# Searching among films that contain gallium for a chosen ionisation energy

Here the search runs over 14 films that contain gallium: the aim is an ionisation energy of 4.893 eV, within 0.060 eV, and each candidate is calculated on its own with PBE in SIESTA 5.4.2. Before any of these values were calculated, the structures were relaxed using PBEsol. For each candidate, the band gap has already been calculated. Those values are as follows.

| candidate | crystal structure | film | band gap (eV) |
|---|---|---|---|
| GaAlSb2(11-20) | R3m | 8.7 Å | 0.7 |
| AlGaAsN(11-20) | P3m1 | 7.1 Å | 0.6 |
| GaN(110) | zinc blende | 4.8 Å | 1.4 |
| GaInAs2(010) | Cm | 4.1 Å | 1.7 |
| Ga2O3(0001) | R-3c | 4.5 Å | 2.5 |
| GaIn4Sb2P3(11-20) | R3m | 4.3 Å | 1.6 |
| Ga2SbAs(11-20) | R3m | 8.3 Å | 0.9 |
| Ga2S3(010) | Cc | 9.6 Å | 2.1 |
| GaInSbP(11-20) | P3m1 | 8.4 Å | 1.0 |
| GaAlAs2(11-20) | R3m | 16.0 Å | 1.0 |
| AlGaO3(0001) | R-3 | 4.4 Å | 3.0 |
| GaInN2(010) | Pmc2_1 | 17.5 Å | 0.6 |
| GaIn2P3(100) | I-4m2 | 8.1 Å | 1.2 |
| Al2Ga2GeO8(001) | C2/m | 22.9 Å | 1.5 |

Among films that contain gallium, a larger band gap has usually gone hand in hand with a higher ionisation energy. That pattern steers the search.

The first candidate is GaInAs2(010), with an ionisation energy of 5.076 eV. To bring the value down, the next choice has a smaller band gap: Al2Ga2GeO8(001), at 1.5 eV, giving 6.653 eV. The result for Al2Ga2GeO8(001) is further from the target than before, against the rule of thumb, which means the band gap does not tell the whole story. The search goes on regardless. Since the value is above the target, a crystal with a smaller band gap comes next. AlGaAsN(11-20), whose band gap is 0.6 eV, yields 4.854 eV. This is the crystal being sought, so the search ends here.